## Which of the crystals of space group R3c has the wanted elastic constant C12

We search 9 crystals of space group R3c for one with an elastic constant C12 of 114.1 GPa, within 3.0 GPa. One candidate at a time is calculated with PET-OMat-S in UPET 0.3.1.

Earlier calculations give the mean nearest-neighbour distance of each candidate, as listed below.

| candidate | mean nearest-neighbour distance (Å) |
|---|---|
| MnSnO3 | 2.09 |
| MgSiO3 | 1.82 |
| AlInS3 | 2.45 |
| MgTiO3 | 1.90 |
| CrCoO3 | 1.94 |
| K3NbSe4 | 2.78 |
| VRuO3 | 2.03 |
| CrInO3 | 2.05 |
| CoRuO3 | 1.99 |

For crystals of space group R3c, earlier results give a useful rule: when the mean nearest-neighbour distance is larger, the elastic constant C12 is mostly lower. The choice below follows this rule.

1. Candidate 1 is MgSiO3, with a calculated elastic constant C12 of 146.9 GPa.
2. To lower the result, we choose a larger mean nearest-neighbour distance. The candidate MgTiO3 (1.90 Å) gives 112.3 GPa.

The value is within the tolerance. This crystal is therefore the one sought, and the search ends after two runs.